Search for a target linear thermal expansion coefficient at 300 K among crystals that contain magnesium

From a set of 10 crystals that contain magnesium, a crystal with a linear thermal expansion coefficient at 300 K of 12.26 ×10⁻⁶/K, within 0.80 ×10⁻⁶/K, is to be found. For this, LDA calculations in VASP are carried out on one candidate after another.

The following table gives, for each candidate, the shear modulus taken from earlier calculations.

```
candidate	structure	shear modulus (GPa)
Mg2Si	antifluorite	48
MgRh	CsCl type	67
Mg8SiGe3	Pm-3m	45
Li2MgPb	Heusler	22
Li2MgIn	Heusler	26
MgPtSb	half-Heusler	39
MgHg	CsCl type	16
Li2MgTl	Heusler	22
Mg4SiGe	P4/mmm	45
MgTl	CsCl type	6
```

The choice of the next candidate is guided by earlier results for crystals that contain magnesium, in which a higher shear modulus is mostly accompanied by a smaller linear thermal expansion coefficient at 300 K.

The first candidate is Mg8SiGe3, with a calculated linear thermal expansion coefficient at 300 K of 14.53 ×10⁻⁶/K. As the value is too high, a candidate with a higher shear modulus is selected, namely Mg2Si, with 48 GPa. Its result is 13.59 ×10⁻⁶/K. Because the result lies above the target, the choice falls on a crystal with a higher shear modulus, namely MgRh (67 GPa). The calculated value is 11.27 ×10⁻⁶/K. The search was closed after three runs. The range in which the sought shear modulus should lie, 48 GPa to 67 GPa, was inferred from the accumulated results and the guiding rule. No untried candidate falls within it. The closest result was 11.27 ×10⁻⁶/K, obtained for MgRh.